The question is which of 12 crystals that contain oxygen has a mean nearest-neighbour distance of 2.059 Å, within 0.030 Å. The mean nearest-neighbour distance is calculated for one candidate at a time with HSE06+D3(BJ) in the unnamed plane-wave code. For each candidate, the mean atomic mass is already available:

| candidate | structure | mean atomic mass (u) |
|---|---|---|
| CdO | rock salt | 64.2 |
| H5C5N3O | P-1 | 8.8 |
| CSO | R3m | 20.0 |
| H5C9SClO | P-1 | 11.6 |
| HgO | P3_221 | 108.3 |
| ZrO2 | R-3m | 41.1 |
| TeO2 | Aea2 | 53.2 |
| Nb2O5 | C2/m | 38.0 |
| CdHg3O4 | Pm | 97.3 |
| SeCO | R3m | 35.7 |
| SnO2 | CdI2 type | 50.2 |
| AlGaO3 | Cmc2_1 | 28.9 |

Among crystals that contain oxygen, mean atomic mass and mean nearest-neighbour distance mostly rise together according to earlier results. This trend was used to pick the next candidate.

A first calculation for AlGaO3 yields 1.821 Å. As the result is below the target, SnO2 was chosen next for its higher mean atomic mass (50.2 u). This gives 2.076 Å. The result lies within tolerance, so this is the crystal being searched for.